# Finding the biaxial strain in the (0001) plane at which Ba2NF (P-3m1) has a desired maximum zone-centre phonon frequency without LO shift

This study addressed the biaxial strain in the (0001) plane required for a maximum zone-centre phonon frequency without LO shift of 373 cm⁻¹ in Ba2NF (P-3m1), within 2 cm⁻¹. The maximum zone-centre phonon frequency without LO shift was calculated with PBE using VASP 6.6.1. Only the settings 0, +1.5, +3 and +4.5 % were available for the calculations.

The search began at 0 %, which gave 411 cm⁻¹. An extreme setting was used first, and its result was too high. This left settings on one side only. Of these, +3 % was calculated next, with a result of 386 cm⁻¹. A linear estimate from the last two runs placed the target near +4.6 %. The run at +4.5 %, the closest available setting, yielded 374 cm⁻¹. This result, 374 cm⁻¹ at +4.5 %, satisfied the target of 373 cm⁻¹, and the search ended after three runs.